Question: which biaxial strain in the (10-10) plane brings the minimum direct gap of Al2GaInO6 (R3) to 3.236 eV, within 0.006 eV? We use PBE calculations in VASP to find out. The available settings are -3, -2, -1 and 0 %. No other values can be used.

The search starts at 0 %, with a result of 3.123 eV. The first setting was at the edge of the range. Its result is too low. The remaining settings all lie on one side of it. Next comes -1 %, which gives 3.191 eV.

A straight line through the last two points crosses the target near -1.7 %. The closest setting we can run is -2 %. It gives 3.236 eV. This is close enough to 3.236 eV. We stop after three runs.